### Crystals of three elements: looking for a given density

The task is to find which of 11 crystals of three elements has a density of 2.750 g/cm³, within 0.400 g/cm³. We calculate the density for one candidate at a time with PBEsol in SIESTA 5.4.2.

We already know the mean atomic mass of all candidates. Here it is:

```
candidate          mean atomic mass (u)
Ag3Au3Sb2 (Pmm2)                  144.8
CoPtMo2 (I4/mmm)                  111.5
In4Au3Sn2 (P-3m1)                 143.1
ScGaNi2 (Heusler)                  58.0
HfSn3O8 (P-42m)                    55.2
LiAlO2 (R-3m)                      16.5
NbVO5 (Cm)                         32.0
ZrHfN2 (P4/mmm)                    74.4
Mg3Sn2S2 (R-3m)                    53.5
K2PdF4 (I4/mmm)                    37.2
Mg3BN3 (P4/mmm)                    18.0
```

The choice is guided by what earlier results show for crystals of three elements: where the mean atomic mass is higher, the density is mostly higher as well.

For CoPtMo2, the first crystal we try, the result is 13.441 g/cm³. Too high. We pick Mg3BN3, whose mean atomic mass is lower at 18.0 u, and obtain 2.744 g/cm³. This crystal meets the target of 2.750 g/cm³ within the tolerance, so we stop after two runs.